For YAl2In2N5 (Cm), we search for the strain along [010] under uniaxial stress that gives a band gap of 1.202 eV within 0.007 eV. The runs use PBE in VASP. Calculations are available only at -2, -1, 0, +1 and +2 %.

The first run, at 0 %, gives 1.165 eV. This falls short of the target. A single run gives no direction. At +1 %, the result is 1.199 eV. The result lies within the tolerance. The search ends after two runs.